For Ge4TeSeS2 (I-4m2), the pressure is sought at which the volume per atom equals 20.3 Å³ to within 0.1 Å³. The runs are done with PBE in VASP. Runs are available only at 0, 2, 4 and 8 GPa.

The run at 0 GPa comes first and gives 22.7 Å³. So far the value was too high. The next setting, 4 GPa, lies on the side indicated by the fact that pressure lowers the volume per atom. Its result was 21.3 Å³.

A linear estimate points to roughly 6.9 GPa, so the next run is at the nearest setting, 8 GPa. It gives 20.3 Å³. The target of 20.3 Å³ is met within the tolerance, and the search is complete.

Below, each run appears in the order in which it was made.

```
pressure (GPa)  volume per atom (Å³)
0                               22.7
4                               21.3
8                               20.3
```